The question is at which biaxial strain in the (0001) plane the band gap of Zr2HfPb3O9 (P3m1) reaches 2.948 eV, within 0.005 eV. I answer it with PBEsol calculations in GPAW. The available runs cover -1.5, 0, +1.5 and +3 %, with nothing in between.

My first run is at 0 %. It gives 2.981 eV. Too high so far, and one point does not show which way to move. A second run at +3 % gives 2.881 eV. Drawing a straight line through the last two results, I expect the target near +1.0 %. I run the nearest available setting, +1.5 %, and get 2.945 eV. That result is close enough to 2.948 eV, and the search ends after three runs.